Pressure as a control on the band gap of Sr2HfTiO6 (P4/mmm)

The aim here is to find the pressure at which Sr2HfTiO6 (P4/mmm) attains a band gap of 1.91 eV, to within 0.01 eV. The band gap is computed with optB88-vdW in SIESTA. No settings other than 0, 1.5, 3, 4.5 and 6 GPa were considered in the runs.

Starting at 0 GPa, the result is 1.82 eV.
With the extreme setting already giving too low a value, the search can only proceed in one direction. The next run therefore uses 3 GPa, and the value it gives is 1.87 eV.
A straight line through the last two runs reaches the target at about 5.4 GPa. The nearest available setting is 6 GPa, which gives 1.91 eV.
This meets the target of 1.91 eV within the tolerance, which concludes the search after three runs.